Which of 9 crystals that contain tin has a maximum zone-centre phonon frequency without LO shift of 831.35 cm⁻¹, within 30.00 cm⁻¹? Candidates were calculated one after another with PET-OMat-S in UPET.

As a starting point, the following table gives the volume per atom of each candidate from earlier calculations.

```
candidate    structure  volume per atom (Å³)
WSnO5               Pm                  14.2
Si2Ge3Sn2C         R3m                  22.6
Cd2SnTeSe2        P3m1                  26.7
GeSnPb14         P-42m                  41.7
GeSn4Te4S          R3m                  30.7
In3Ni2Cu2Sn       Pmm2                  17.3
Si6SnC7            R3m                  11.3
ScHfSn          P4/nmm                  23.4
Si2SnC            Fmm2                  19.0
```

For crystals that contain tin, earlier results indicate that the maximum zone-centre phonon frequency without LO shift is mostly lower where the volume per atom is larger. This served as a guide in the search. With Si2SnC as the first candidate, the maximum zone-centre phonon frequency without LO shift is 678.21 cm⁻¹. Next, In3Ni2Cu2Sn was chosen for its smaller volume per atom of 17.3 Å³, since the previous value was too low. It yields 210.24 cm⁻¹. Moving away from the target, the result of In3Ni2Cu2Sn shows that the volume per atom is not the only relevant factor. We continued with further candidates. With the value below the target, we turned to Si6SnC7, whose volume per atom is smaller at 11.3 Å³, giving 898.73 cm⁻¹. From the last two results, a straight line meets the target at a volume per atom of roughly 11.9 Å³. Among those left, WSnO5 is nearest with 14.2 Å³, and its result is 841.94 cm⁻¹. No other candidates were needed, because this crystal meets the target of 831.35 cm⁻¹ within the tolerance.